# Search over the strain along the line at right angles to a shortest lattice vector under uniaxial stress for a desired mean nearest-neighbour distance of W2Mo2Se3S5 (single layer)

The question here is at which strain along the line at right angles to a shortest lattice vector under uniaxial stress the mean nearest-neighbour distance of W2Mo2Se3S5 (single layer) reaches 2.432 Å, within 0.001 Å. We answer it with Stillinger-Weber calculations in LAMMPS 22 Jul 2025. We were able to run the calculations at 0, +1.2, +2.4 and +3.6 %, and at no other settings.

We begin at +3.6 %, which yields 2.437 Å. Because stretching a crystal usually moves its atoms apart, a result that is too high tells us which side of the range to try next. We therefore choose +1.2 % and obtain 2.427 Å. Based on a linear estimate through the last two runs, the target should lie at about +2.4 %. At +2.4 %, the nearest available setting, the result is 2.432 Å. This is within the tolerance of the target, so the search ends here.